Exercise: at which share of Ga replaced by Al does the band gap of Ga2O3 (R-3c) reach 2.7 eV, within 0.1 eV? Calculations with PBE in VASP 6.6.1 answer this. Only the settings 0, 25, 50, 75 and 100 % can be used for runs.

The first run, at 25 %, gives 3.0 eV.

Too high. A single run does not tell the direction, so we try 75 % as well and get 4.5 eV.

The last step led away from the target. At 0 %, the other side, the result is 2.3 eV.

The search ends without a match: 0 % and 25 % are neighbouring settings whose results bracket 2.7 eV, yet both miss the tolerance. Closest is 25 % (3.0 eV). Linear interpolation places 2.7 eV at about 14 %.